For BiBr3 (P6_322), where does the band gap hit 1.918 eV, to within 0.010 eV, as we vary the biaxial strain in the (0001) plane? We find out with LDA in VASP. Now, runs can be done at -4.5, -3, -1.5 and 0 %, but not at any other setting.

Beginning at 0 %, the result is 1.995 eV. The first run lay at the limit of the available settings, and its value is too high. Of the settings left, −1.5 % is taken next. The result is 1.921 eV. That is close enough, and with two runs made the search is finished.